Volume per atom of MnCoPdPt (Pmmm) as a function of strain along [010] under uniaxial stress

The aim is to set the strain along [010] under uniaxial stress so that MnCoPdPt (Pmmm) reaches a volume per atom of 14.131 Å³, to within 0.004 Å³. Calculations with MACE-MPA-0 in MACE are used for this. Calculations can be run at -2.4, -1.6, -0.8 and 0 %, and at no other setting.

Run one, at -1.6 %, returns 14.070 Å³.

The current value is too low. It is known that stretching a crystal usually gives it more volume. This points towards 0 %, which gives 14.131 Å³.

That is close enough to 14.131 Å³. The search stops after two runs.